To find out at which share of P replaced by Sb the transverse speed of sound of AlInAsP (P3m1) equals 2.387 km/s to within 0.050 km/s, a series of SevenNet-0 calculations was run in SevenNet. Only the settings 0, 33.3, 66.7 and 100 % were available for the runs.

Starting at 66.7 %, the calculation returns 2.059 km/s.
This value is lower than the target, and to find out which way to go a second run was made at 33.3 %, which gives 2.270 km/s.
From a linear estimate based on the last two runs, the target should be reached at about 15 %. Running at the nearest available setting, 0 %, gives 2.524 km/s.
Neither 0 % nor 33.3 % meets the tolerance, although the target of 2.387 km/s lies between their results and the two settings are neighbours. The closest result is 2.270 km/s, from 33.3 %. Drawing a straight line between both results gives about 18 % for the target.